The strain along [111] under uniaxial stress is sought at which GeFe2O4 (spinel) has a uniaxial stress of −1.88 GPa within 0.20 GPa. Each run is a PBE calculation in VASP. Calculations are available only at -1.6, -0.8, +0.8 and +1.6 %.

At +0.8 %, the first result is 0.91 GPa. With the value too high and given that more stretching needs more tensile stress, the next run uses −0.8 %. It gives −0.89 GPa. A straight line through the last two runs reaches the target at about −1.68 %. The nearest available setting, −1.6 %, gives −1.84 GPa. The result is within the tolerance, so the search stops here, after three runs.